Target: a lattice parameter a of 3.91 Å for LiF (rock salt), within 0.01 Å. Variable: pressure. Method: r2SCAN in VASP 6.6.1. The available settings are limited to 0, 5, 10 and 20 GPa.

Starting at 0 GPa, the calculation gives 3.98 Å. Current result: too high. Because pressure usually shortens the lattice parameters, the search moves to 5 GPa. Result: 3.91 Å. This meets the target of 3.91 Å within tolerance, so no further runs are needed.